The target is a volume per atom of 11.0 Å³ for BP (zinc blende), to within 0.1 Å³. The setting varied is pressure, and each run uses PBE in GPAW 26.7.0. Of all possible settings, only 0, 3, 6 and 12 GPa are covered by calculations.

The first run, at 0 GPa, gives 11.8 Å³. At this point the value is too high. From physics, pressure lowers the volume per atom, so 6 GPa comes next, with a result of 11.4 Å³. Drawing a straight line through the two latest results puts the target near 12.0 GPa. At 12 GPa, the nearest setting, the result is 11.0 Å³. Here the result is close enough to 11.0 Å³ to fall within the tolerance, which ends the search.